**Solution: choosing the strain along [11-20] under uniaxial stress that gives AlIn2N3 (P-3m1) its wanted transverse strain**

Problem: at which strain along [11-20] under uniaxial stress does the transverse strain of AlIn2N3 (P-3m1) reach 0.4 %, within 0.1 %? Calculations with MACE-MPA-0 in MACE answer this. Results can be obtained for -2.4, -1.2, +1.2 and +2.4 %, and for no other settings.

At +1.2 %, the first run gives -0.3 %. Next step: -2.4 %, chosen because the value is too low and a crystal that is stretched in one direction usually shrinks across it. This run gives 0.7 %.

A straight line through the last two runs reaches the target at about -1.3 %. The nearest available setting is -1.2 %, which gives 0.4 %. This meets the target: -1.2 % gives 0.4 %, after three runs.